Using PBE+D3(BJ) as run in VASP, calculations are performed for Cu2HgSiSe4 (I-4) at several values of the pressure until its minimum direct gap lies within 0.009 eV of 0.180 eV. All structures entering these calculations had previously been relaxed with PBEsol. The calculations are possible at the settings 0, 1, 2 and 4 GPa and at no others.

At 2 GPa, the first run gives a value of 0.242 eV. The value lies above the target. Since one run alone does not indicate the direction to take, a second calculation is done at 0 GPa, which gives 0.152 eV. Drawing a straight line through the last two runs places the target near 0.6 GPa. The closest setting that can be used is 1 GPa, and there the result is 0.198 eV. Since the target of 0.180 eV falls between the results for 0 GPa and 1 GPa, and these are neighbouring settings, no setting in between is available to try. Neither result is within the tolerance, so the search stops here. The better of the two is 1 GPa, with 0.198 eV, and interpolating linearly gives about 0.6 GPa as the point where the target would be met.